The task is to find a crystal with a minimum direct gap of 0.528 eV among 11 crystals of space group Imm2 that contain tin. A result within 0.090 eV counts. We run PBEsol in GPAW, one candidate at a time.

From earlier calculations, we have the following values of volume per atom.

```
candidate   volume per atom (Å³)
SnSiO4                    20.904
Zr2SiSnO8                 11.306
Si2Ge3Sn                  23.502
Si2Sn                     24.374
Si4GeSn                   22.662
Ti2SiSnO8                 10.182
Si2Ge3SnN8                 9.952
Si2GeSnO8                  9.375
Si3Ge5Sn2                 23.948
Si4Ge5Sn                  22.657
Si3Ge2Sn                  23.157
```

Here a rule from crystals of space group Imm2 that contain tin helps. As the volume per atom goes up, the minimum direct gap mostly goes down in these crystals. We choose accordingly.

We begin with Si2Ge3SnN8. Its calculated minimum direct gap is 2.220 eV. Too high, so the next pick has a larger volume per atom. That is SnSiO4, at 20.904 Å³, and it comes out at 2.812 eV. With SnSiO4, we got further from the target, not closer. The rule of thumb failed here. Other factors matter besides the volume per atom. The search continues. Since the value exceeds the target, the next candidate should have a larger volume per atom. This is Si3Ge5Sn2, at 23.948 Å³, which yields 0.313 eV. Fit a straight line to the last two points. The target falls at a volume per atom of roughly 23.686 Å³. We pick Si2Ge3Sn (23.502 Å³), the nearest one left. We get 0.525 eV. This crystal meets the target, 0.528 eV, and we stop after four runs.